### Crystals of space group P4/mmm: matching a target density

The task is to find which of 13 crystals of space group P4/mmm has a density of 4.28 g/cm³, within 0.30 g/cm³. The density is calculated for one candidate at a time, with PBE in the unnamed code. Known values of the mean atomic mass for the candidates are these.

| candidate | mean atomic mass (u) |
|---|---|
| OsB2Sb3 | 96.2 |
| CsCdCl2 | 79.1 |
| Ta5Ru | 167.6 |
| Al2P3 | 29.4 |
| Ga3P | 60.0 |
| Na4AgS3 | 37.0 |
| BaCd3Se4 | 98.8 |
| TiSeF2 | 41.2 |
| TiCo | 53.4 |
| La2AsN | 91.7 |
| AlIn2Sb3 | 103.7 |
| GaS3 | 41.5 |
| Si5Ge | 35.5 |

The candidates are crystals of space group P4/mmm. For such crystals of space group P4/mmm, earlier results link a higher mean atomic mass with a higher density in most cases. The choice relies on this link. The search starts with Ga3P. The result is 5.62 g/cm³. The result is above the target. So a crystal with a lower mean atomic mass comes next: GaS3, at 41.5 u. It yields 4.13 g/cm³. The match is found. The search ends here, after two runs.